# Finding the thickness of a hydrogen-capped film with (111) faces that gives Si (diamond) the wanted minimum direct gap

At which thickness of a hydrogen-capped film with (111) faces does the minimum direct gap of Si (diamond) reach 2.585 eV, within 0.020 eV? I ran HSE06 calculations in VASP 6.6.1 to find out. All structures come from an earlier relaxation with PBEsol. For this check, the available settings are 6.3, 9.4, 12.6 and 15.7 Å, so the answer has to come from one of those.

First run at 12.6 Å: 2.475 eV.

That's too low, and one run doesn't show which way to go, so the next is at 15.7 Å. It gives 2.414 eV.

The last step went the wrong way, so next is 9.4 Å, on the other side. It gives 2.576 eV.

That meets the target of 2.585 eV within the tolerance. The search is finished.

For reference, these are all the runs from this search, in the order they were carried out.

| thickness (Å) | minimum direct gap (eV) |
|---|---|
| 12.6 | 2.475 |
| 15.7 | 2.414 |
| 9.4 | 2.576 |